Tuning the minimum optical phonon frequency of AlIn (P4/mmm) by strain along [001] under uniaxial stress

This memo reports a search for the strain along [001] under uniaxial stress at which AlIn (P4/mmm) has a minimum optical phonon frequency of 93 cm⁻¹, to within 1 cm⁻¹. All runs use PBE in CP2K. Only the following settings can be checked: 0, +1.5, +3 and +4.5 %.

The first run, at +3 %, gives 98 cm⁻¹. That is too high, and one run does not show which way to go. A second run at +4.5 % gives 93 cm⁻¹. The result meets the target (93 cm⁻¹) within tolerance. Search complete.